## Screening crystals of four elements for a target effective hole mass

Using VASP with TPSS, we calculate the effective hole mass of 11 crystals of four elements, one at a time, until one reaches 0.951 mₑ within 0.040 mₑ. We used structures previously relaxed at the PBE level. Earlier calculations give the band gap of each candidate, listed below.

```
candidate,structure,band gap (eV)
ScAlGa2N4,P4mm,0.94
Mg3Zn5Se7S,Pm,1.81
TiCdSbN,P3m1,0.50
Al2Ga3As4P,R3m,1.02
Cs2GePbI6,P4/m,1.11
AlGaInAs3,Imm2,0.44
CsYSO,Pmm2,1.82
Li2TaSbO6,R3,3.11
MgMnSeS,Pmm2,1.09
La2InBiO6,P-6m2,1.39
AlGa2InP4,Cm,1.54
```

We are guided by a trend from earlier results for crystals of four elements: a larger band gap mostly comes with a larger effective hole mass.

The first result, for Li2TaSbO6, is 2.173 mₑ.

The result is above the target. Next is AlGa2InP4, with a smaller band gap of 1.54 eV, giving 0.236 mₑ.

A linear estimate from the last two points suggests a band gap near 2.12 eV. Of those left, CsYSO, at 1.82 eV, comes closest and yields 0.924 mₑ.

This crystal is the one we were looking for, and the search ends here after three runs.